## Crystals that contain scandium selected by Debye temperature

Calculations with PBEsol in the unnamed code, carried out for one candidate at a time, are used to find which of 8 crystals that contain scandium has a Debye temperature of 294.35 K within 20.00 K.

The candidates and their previously known mean atomic mass are as follows.

```
candidate            mean atomic mass (u)
ScIn3 (Cu3Au type)                   97.4
LuScV2O8 (I-4m2)                     37.5
ScFe2 (cubic Laves)                  52.2
Sc2GaIn2N5 (R3m)                     45.9
ScZnInO4 (R3m)                       41.3
Sc4GaInN6 (Pm)                       37.4
YSc3InN5 (R3m)                       40.9
Sc3AlN4 (Pm)                         27.2
```

Earlier results for crystals that contain scandium show that those with a higher mean atomic mass mostly have a lower Debye temperature. This trend guides the choice of candidates. The initial calculation, for Sc4GaInN6, yields 680.23 K. Since the result is too high, ScIn3 is chosen next for its higher mean atomic mass (97.4 u). Its calculation yields 228.21 K. This is too low, so a crystal with a lower mean atomic mass is taken next: Sc2GaIn2N5, whose mean atomic mass is 45.9 u. It gives 584.63 K. The value lies above the target. The search therefore moves to ScFe2, with a higher mean atomic mass of 52.2 u, and obtains 468.69 K. The search ended without a match. The results so far and the rule that guided the search place the wanted crystal at a mean atomic mass between 52.2 u and 97.4 u, but none of the untried candidates lies in that range. The closest result was that of ScIn3, at 228.21 K.